### Finding the biaxial strain in the (111) plane that gives Si (diamond) a chosen minimum direct gap

Calculations with rev-vdW-DF2, run in CP2K, can tell us at which biaxial strain in the (111) plane the minimum direct gap of Si (diamond) comes to 2.64 eV, within a tolerance of 0.05 eV. It helps to keep in mind that the calculations cover just 0, +1.5, +3 and +4.5 %, and nothing beyond these settings.

At +3 %, the starting point, the result is 2.15 eV. Since the result lies below the target and one run says nothing about the trend, a second run follows at +1.5 %. The result is 2.46 eV. The last two points, joined by a straight line, suggest about +0.6 %. So the next run is at 0 %, the nearest setting, with a result of 2.66 eV. This result is within the tolerance, which brings the search to an end.